### Finding the pressure that gives YTiO3 (P3m1) a chosen volume per atom

The aim is to find the pressure at which YTiO3 (P3m1) has a volume per atom of 12.091 Å³, to within 0.070 Å³. Each trial setting is calculated with PET-OMat-S using UPET 0.3.1. Runs are available at 0, 5, 10 and 20 GPa and at no other settings.

The first run, at 20 GPa, gives 10.754 Å³.

The value obtained so far is too low. Since pressure lowers the volume per atom, the next run uses 5 GPa, which gives 11.634 Å³.

The linear estimate from the last two runs is about -2.8 GPa. The nearest setting we can use is 0 GPa, and it gives 12.089 Å³.

The result is close enough to the target of 12.091 Å³, and no further runs are needed.

Below is a summary of all runs described in this section, in the order in which they were carried out.

```json
[
  {"pressure (GPa)": 20, "volume per atom (Å³)": 10.754},
  {"pressure (GPa)": 5, "volume per atom (Å³)": 11.634},
  {"pressure (GPa)": 0, "volume per atom (Å³)": 12.089}
]
```